This entry searches 16 crystals that contain titanium for a maximum zone-centre phonon frequency without LO shift of 312.82 cm⁻¹ within 20.00 cm⁻¹. Each candidate is calculated in turn with r2SCAN in VASP 6.6.1. The table lists the volume per atom of every candidate, taken from earlier calculations.

| candidate | structure | volume per atom (Å³) |
|---|---|---|
| ThTiB4 | Cmmm | 11.44 |
| MgTi | CsCl type | 18.72 |
| Ti3Au | Pm-3n | 16.45 |
| TiAl3 | Cu3Au type | 15.45 |
| TiCoSb | half-Heusler | 16.72 |
| TiPbBi2O6 | R3 | 14.94 |
| Ti2CN | P4/mmm | 9.82 |
| TiGa | P4/mmm | 15.50 |
| Ti2N | rutile | 12.33 |
| TiN | zinc blende | 12.04 |
| PbTiO3 | cubic perovskite | 12.12 |
| TiGe | NiAs type | 17.94 |
| MgTiO3 | R3m | 11.74 |
| TiNi | CsCl type | 13.35 |
| TiAl | WC type | 16.51 |
| Ti3Ag | Cu3Au type | 17.01 |

Earlier results for crystals that contain titanium show that those with a larger volume per atom mostly have a lower maximum zone-centre phonon frequency without LO shift. This trend guides the choice of candidates, and it applies only to crystals that contain titanium.

1. The search begins with ThTiB4, whose maximum zone-centre phonon frequency without LO shift comes out at 839.33 cm⁻¹.
2. The result exceeds the target. Next is MgTi, whose volume per atom is larger at 18.72 Å³, and it gives 292.12 cm⁻¹.
3. A linear estimate through the last two points gives a volume per atom of about 18.44 Å³, so TiGe, at 17.94 Å³, is next. It yields 308.60 cm⁻¹.

This crystal is the one sought, and the search ends after three runs.